What we set out to find was the pressure that brought the volume per atom of SrZrO3 (P4mm) to 14.31 Å³ within 0.04 Å³, using PBE calculations in VASP. Only the settings 0, 3, 6 and 9 GPa are admissible for the calculations.

Our first try was at 0 GPa, which came out at 14.64 Å³. Since pressure lowers the volume per atom, and our value was too high, we went to 6 GPa next. It came out at 14.07 Å³.

A straight line through the last two runs reached the target at about 3.5 GPa. The nearest setting available was 3 GPa, and it gave 14.33 Å³. So we had hit the target within the tolerance and stopped.